To find the biaxial strain in the (001) plane giving BaTiO3 (cubic perovskite) a density of 5.89 g/cm³ (tolerance 0.01 g/cm³), a series of PBE calculations was run in ABINIT. Only the settings -1.6, -0.8, 0, +0.8 and +1.6 % can be run.

A first calculation at -1.6 % yields 6.07 g/cm³.

Given that the present value is too high and that stretching a crystal usually lowers its density, the appropriate next setting is 0 %. It gives 5.95 g/cm³.

The linear estimate is +0.80 %. The next run is therefore at +0.8 %, and it gives 5.89 g/cm³.

The deviation from the target is within the tolerance, which ends the search.